Let me now determine at which share of Te replaced by Se the band gap of BaTe (rock salt) equals 1.78 eV to within 0.02 eV. I calculate it with PBEsol, running GPAW. I can only run the calculation at 0, 25, 50, 75 and 100 %, so I will restrict the search to these settings.

The first run, at 75 %, gives 1.65 eV. That is too low, and a single run does not tell me which way to go, so I try 25 % next. This gives 1.47 eV. That moved away from the target. The next run is therefore at 100 %, on the other side, and gives 1.78 eV. That is within the tolerance, so I stop here.